The search covers 8 sheets that contain nitrogen. The target is a minimum direct gap of 0.76 eV with a tolerance of 0.06 eV, and each candidate is calculated singly with PBE+D3(BJ) in VASP 6.6.1.

Earlier calculations give the mean nearest-neighbour distance of each candidate. The values are listed below.

```
candidate           form  mean nearest-neighbour distance (Å)
ZrHfN2Cl2       3 layers                                2.325
Hf2BrN2Cl       3 layers                                2.343
ZrNCl           2 layers                                2.336
Ta2PdBr3N3  single layer                                2.141
HfIN        single layer                                2.443
ScNbBr2N2   single layer                                2.260
GaB3AsN3    single layer                                1.568
ZrHf3N4Cl4  single layer                                2.319
```

Among sheets that contain nitrogen, the mean nearest-neighbour distance and the minimum direct gap mostly rise together, according to earlier results. The search uses this relation. Ta2PdBr3N3 is calculated first. The result is 0.97 eV. The result is above the target. Moving to a smaller mean nearest-neighbour distance leads to GaB3AsN3, whose mean nearest-neighbour distance is 1.568 Å. The calculation gives 0.73 eV. This crystal meets the target of 0.76 eV within the tolerance. Two runs were needed in total.